## Searching among point defects in crystals that contain oxygen for a given change in volume per atom

Which of 12 point defects in crystals that contain oxygen has a change in volume per atom of -2.015 %, within 0.300 %? The change in volume per atom is calculated with PBE in Quantum ESPRESSO 7.5, one candidate at a time.

The table lists the distance to the site's neighbours of each candidate, taken from earlier calculations.

| candidate | crystal structure | defect | mean distance to neighbours (Å) |
|---|---|---|---|
| AlGaIn2O6 | R3 | Cd-doped, cell of 40 atoms | 2.262 |
| FeBO3 | R-3c | Mg-doped, cell of 40 atoms | 2.125 |
| Mg2AlGa3O8 | Cm | 12.5% F | 2.189 |
| AlIn3O6 | R3 | Cd-doped, cell of 40 atoms | 2.323 |
| YAlO3 | R-3c | 8.33% N | 1.943 |
| Sr3Ti2SnO9 | P4/mmm | P-doped, cell of 30 atoms | 2.680 |
| In2O3 | R-3c | 25% Ga | 2.054 |
| Li2NbMn3O8 | C2/m | Mg-doped, cell of 28 atoms | 2.105 |
| TaNO | P2_1/c | Mo-doped, cell of 24 atoms | 2.086 |
| Al3InO6 | R3 | Hg-doped, cell of 40 atoms | 2.274 |
| ZrHfO4 | Cmmm | Ti-doped, cell of 24 atoms | 2.011 |
| TiIrO4 | Cmmm | N-doped, cell of 24 atoms | 1.952 |

Among point defects in crystals that contain oxygen, a larger distance to the site's neighbours has mostly gone with a larger change in volume per atom in earlier results. The choice of candidates follows this. For the first candidate, Cd-doped AlGaIn2O6, the calculated change in volume per atom is 4.650 %. To bring the value down, a candidate with a smaller distance to the site's neighbours is taken: Ti-doped ZrHfO4, at 2.011 Å. The result is -2.102 %. The result matches the target of -2.015 % within the tolerance. This crystal is the one looked for.